## Matching a wanted refractive index within a set of crystals that contain chlorine

The aim is to find, among 14 crystals that contain chlorine, a crystal whose refractive index is 1.75 to within 0.02. Candidates are calculated one after another using PBEsol in VASP.

The band gap of each candidate is known from earlier calculations and is listed below.

\begin{tabular}{lrr}
\hline
candidate & structure & band gap (eV) \\
\hline
CsZnCl3 & cubic perovskite & 1.389 \\
Na2BrCl & R-3m & 4.163 \\
Cs2YAgCl6 & Fm-3m & 3.686 \\
Na2PtCl6 & Fm-3m & 1.551 \\
Na3ClO & Pm-3m & 2.071 \\
BaSrCl4 & P4/mmm & 5.029 \\
CsKCl2 & R-3m & 4.910 \\
K2CdCl4 & I4/mmm & 3.222 \\
CsS3Cl & R3m & 1.743 \\
LaBr2Cl & Pm & 3.369 \\
Li2HSCl & Imma & 3.715 \\
Rb4Br3Cl & Pm-3m & 4.348 \\
Li3Cl2F & I4/mmm & 6.048 \\
K3AgCl4 & Pm-3m & 1.754 \\
\hline
\end{tabular}

Among crystals that contain chlorine, a larger band gap has in earlier results mostly gone together with a lower refractive index. The search makes use of this tendency.

The search starts with CsS3Cl, and the result is 1.89. The last value being too high, K2CdCl4 follows, with a larger band gap of 3.222 eV. It returns 1.68. The last value being too low, Na3ClO follows, with a smaller band gap of 2.071 eV. It returns 1.71. The value lies below the target. Moving to a smaller band gap, the next choice is K3AgCl4 (band gap: 1.754 eV), with the result 1.75. Since the value is sufficiently close to the target of 1.75, this is the crystal that was being looked for. The search required four runs.